Here is the question. At which biaxial strain in the (001) plane does the density of PdPt3Si4 (Pm) reach 10.954 g/cm³, within 0.020 g/cm³? We answer it with PBE calculations in VASP. The catch is that runs exist for -2.4, -1.6, -0.8 and 0 % and for nothing in between.

First try: -0.8 %. That gives 11.003 g/cm³. Right now we are too high. From physics, stretching a crystal usually lowers its density. So the next run should use 0 %. That run gives 10.912 g/cm³. The search ends without a match. The results for -0.8 % and 0 % lie on either side of 10.954 g/cm³. These settings are neighbours, and neither is within the tolerance. 0 % is closest, with 10.912 g/cm³. Between them, a straight line crosses the target at about -0.37 %.